**Films that contain oxygen screened for a given ionisation energy**

The ionisation energy was to come to 7.992 eV, within 0.200 eV, for one of 15 films that contain oxygen. The candidates were calculated singly with HSEsol in VASP. The crystal structures had been relaxed with PBEsol beforehand. Each candidate's band gap, known from previous calculations, is shown in the table below.

```
candidate         crystal structure                    film  band gap (eV)
YSc2Cu3O6(11-20)                  –  10 Å, Y at the surface           2.89
Bi2SeO2(100)                 I4/mmm                   7.7 Å           2.11
ZrTiO4(100)                   I-4m2                   5.8 Å           4.15
MgZn3O4(11-20)                  R3m                   6.5 Å           3.27
Ag2O(111)                     Pn-3m                   5.4 Å           1.65
YCuSO(11-20)                    R3m                   9.5 Å           2.70
TiGeO4(100)                  Pmn2_1                   5.8 Å           4.59
Ba2SO(11-20)                   R-3m                   4.1 Å           3.14
HfTiO4(110)                  I4_1md                   9.4 Å           4.57
SiO2(0001)                   P3_221                   9.1 Å           5.31
TiO2(100)                  I4_1/amd                   5.7 Å           3.63
ZrO2(100)                  P4_2/nmc                   5.4 Å           4.05
MgSiO3(100)                       –  12 Å, O at the surface           6.33
TiSiO4(100)                    Cmmm                  12.5 Å           2.74
BeO(001)                   P4_2/mnm                   9.4 Å           7.00
```

The candidates were ordered using earlier results for films that contain oxygen: in those, a larger band gap mostly meant a higher ionisation energy. The calculation for TiGeO4(100), taken first, gave 9.170 eV. Too high, so the search moved to a smaller band gap, choosing TiO2(100) at 3.63 eV. It gave 7.977 eV. This was the crystal that was sought, and the search stopped after two runs.